Dependence of the density of TaMoS4 (P-6m2) on biaxial strain in the (0001) plane

For TaMoS4 (P-6m2), the biaxial strain in the (0001) plane yielding a density of 6.34 g/cm³ to within 0.02 g/cm³ is sought. PBE+D3(BJ) calculations with VASP 6.6.1 are used for this purpose. The accessible settings were limited to -2, -1, 0, +1 and +2 %, and no intermediate values were considered.

A value of 6.22 g/cm³ results from the initial calculation at 0 %. The current value was too low. Given that stretching a crystal usually lowers its density, a run at −2 % was carried out, and 6.44 g/cm³ was found. From a straight line through the two most recent results, the target is expected at about −1.1 %. At −1 %, the nearest available setting, 6.33 g/cm³ is obtained. This result is within the tolerance, so the search was concluded.

The following table gives all runs described above, in the sequence in which they were carried out.

```
strain (%)  density (g/cm³)
0                      6.22
−2                     6.44
−1                     6.33
```